The question is at which biaxial strain in the (100) plane the density of Ni3PdSi3Ge (Pm) reaches 7.171 g/cm³, within 0.010 g/cm³. I approached it with PBEsol calculations in VASP. Please keep in mind that only -1, 0, +1 and +2 % can be computed. Intermediate settings are not accessible.

At +1 %, the calculation gives 7.015 g/cm³. At this point the result is too low. It is known that stretching a crystal usually lowers its density, so the search moves to -1 %. This gives 7.172 g/cm³. The result is within the tolerance, which ends the search after two runs. If one interpolates between the runs, a value of exactly 7.171 g/cm³ corresponds to about -0.99 %.